We want the biaxial strain in the (10-10) plane at which CsAu3O2 (P-3m1) has a minimum direct gap of 2.941 eV, give or take 0.006 eV. I used HSE06@PBE in GPAW 26.7.0 to find it. The crystal structures had been relaxed beforehand with PBE, a different method from the one used here. The settings available to me are -2.25, -1.5, -0.75 and 0 %, and nothing in between.

At −1.5 %, the first result is 2.864 eV.
That is too low. One run doesn't show which way to go, so I made a second one at −0.75 %. It gives 2.904 eV.
The linear estimate from the last two runs is about −0.06 %. I used 0 %, the closest setting, and got 2.943 eV.
That is close enough to the target of 2.941 eV, and I stopped there.